Finding a crystal with a target density among crystals that contain silicon

Goal: find, among 9 crystals that contain silicon, one with a density of 2.5 g/cm³ (±0.2 g/cm³). Each candidate is calculated in turn with PBE in CP2K. Each candidate's mean atomic mass is known in advance:

```
candidate          mean atomic mass (u)
CoPd2Si6 (P-3m1)                   48.9
TiSi (I-4m2)                       38.0
AlFe3Si (Pm-3m)                    44.5
TiSiO4 (I-4)                       23.3
SiO2 (P6_222)                      20.0
Si2Sn (I-4m2)                      58.3
SiGe (Iba2)                        50.4
HfSi2N4 (Cc)                       41.5
La2Pt2SiGe (Imm2)                 128.1
```

Going by past results for crystals that contain silicon, those with a higher mean atomic mass mostly show a higher density, and the candidate is chosen accordingly.

Si2Sn goes first and gives a density of 3.8 g/cm³. Too high. A lower mean atomic mass should help, so TiSi (38.0 u) comes next and yields 3.9 g/cm³. That went against the rule of thumb: TiSi is further from the target, so more than the mean atomic mass matters. Since the value is too high, the next candidate is SiO2, whose mean atomic mass is lower (20.0 u). Result: 2.4 g/cm³. That is the one, so no further candidates need to be checked.